Finding the biaxial strain in the (110) plane that gives Sr2HfTiO6 (P4/mmm) a target mean nearest-neighbour distance

At what biaxial strain in the (110) plane does Sr2HfTiO6 (P4/mmm) reach a mean nearest-neighbour distance of 2.168 Å, to within 0.002 Å? To find out, we run PET-OMAD-S calculations in UPET at several settings. The settings available for a run are 0, +1.5, +3 and +4.5 %, and nothing in between.

We start at 0 % and get 2.135 Å. Running +1.5 % next gives 2.147 Å. This setting was chosen because the value was too low and stretching a crystal usually moves its atoms apart. Going by a straight line through the two latest results, the target should be at roughly +4.1 %. So we take +4.5 %, the nearest available, and obtain 2.167 Å. This is within the tolerance of the target, so the search stops here.

The table below lists every run described above, in the order they were carried out.

```
strain (%)  mean nearest-neighbour distance (Å)
0                                         2.135
1.5                                       2.147
4.5                                       2.167
```